**Which of the crystals of space group C2 that contain oxygen has the wanted band gap?**

The goal is a band gap of 3.123 eV, within 0.080 eV. The candidates are 11 crystals of space group C2 that contain oxygen. We calculate them one after the other with HSE06@PBE, using GPAW. The crystal structures were relaxed beforehand with another method, r2SCAN. Each candidate has a known mean atomic mass. You find it in the following table.

| candidate | mean atomic mass (u) |
|---|---|
| B3AsO6 | 20.3 |
| Li2TaNbO6 | 38.4 |
| GeSnO4 | 42.6 |
| TaNbAg2O6 | 58.6 |
| K2TaNbO6 | 44.8 |
| ZnGe3O7 | 35.9 |
| Si2GeO6 | 25.0 |
| Na2TaNbO6 | 41.6 |
| Si2SnO6 | 30.1 |
| ZnGe2SnO7 | 40.1 |
| MgCdSi4Sn2O12 | 33.9 |

We use a trend from earlier results. In crystals of space group C2 that contain oxygen, a higher mean atomic mass usually comes with a smaller band gap. Candidate 1 is Na2TaNbO6. We get a band gap of 5.882 eV. The result is too high, so we go to a higher mean atomic mass. The next candidate is TaNbAg2O6 (mean atomic mass 58.6 u). We get 3.147 eV. The search ends here, after two runs. This is the crystal we looked for.